### Control of lattice parameter a in AlBN2 (P3m1) by share of N replaced by P

At what share of N replaced by P does the lattice parameter a of AlBN2 (P3m1) reach 3.322 Å, within 0.030 Å? Calculations with PET-OMat-S in UPET are used to answer this. The available settings are limited to 0, 25, 50, 75 and 100 %.

We start at 50 %, which gives 3.182 Å. The result is too low. With only one point the direction is unknown, so the next run is at 25 %, giving 3.042 Å. The last two runs, joined by a straight line, point to about 75 %. At 75 %, the nearest available setting, the result is 3.306 Å. The result lies within the tolerance, so the search stops here.